Thickness of a film with (11-20) faces and the minimum direct gap of In2AsP (P3m1): locating a target value

We want the minimum direct gap of In2AsP (P3m1) to be 1.758 eV, within 0.020 eV. The question is which thickness of a film with (11-20) faces gives this. Calculations with HSE03 in VASP 6.6.1 answer it. The structures used here come from an earlier relaxation with PBE. A calculation is possible at 4.3, 6.4, 8.6 and 10.7 Å, but at no other setting.

We start at 10.7 Å. The result is 1.448 eV. Since the first run sits at the end of the range and gives a value that is too low, only one direction is open. We try 6.4 Å. This gives 1.762 eV. This meets the target of 1.758 eV within the tolerance. The search took two runs.